The exercise asked at which biaxial strain in the (110) plane the volume per atom of HgPbSe2 (P-4m2) reached 34.69 Å³, within 0.01 Å³. Calculations with HSE06 in the unnamed plane-wave code were used to answer it. Only 0, +1, +2 and +3 % were open to calculation, so the answer had to be chosen from among these values.

The search started with a run at 0 %, which gave 34.59 Å³. Given a value that was too low, and given that stretching a crystal usually gives it more volume, the search moved to +2 %. The calculation returned 34.74 Å³. Drawing a straight line through the last two results, we estimated the target at about +1.3 %. We ran at +1 %, the nearest available setting, and obtained 34.69 Å³. The result was close enough to 34.69 Å³, within the tolerance, and the search stopped here.